Target: a minimum direct gap of 1.514 eV (within 0.010 eV) for MgZn2O3 (C2/m). The biaxial strain in the (001) plane is varied and each setting is calculated with PBEsol in Quantum ESPRESSO. The entries for this crystal cover -1.5, -0.75, 0, +0.75 and +1.5 % and no other settings.

The first run, at -1.5 %, gives 1.682 eV. Because the first run, at the end of the range, gave too high a value, all remaining candidates lie on one side. The next is -0.75 %, with a result of 1.637 eV. Drawing a straight line through the last two runs puts the target near +1.30 %. The closest available setting is +1.5 %, which gives 1.485 eV. A linear estimate through the last two points gives about +1.07 %, so the next run is at +0.75 %. It yields 1.538 eV. The search ends without a setting that satisfies the tolerance. The results for the neighbours +0.75 % and +1.5 % lie on either side of 1.514 eV. The better of the two is +0.75 %, at 1.538 eV. Linear interpolation between them suggests a setting of about +1.09 %.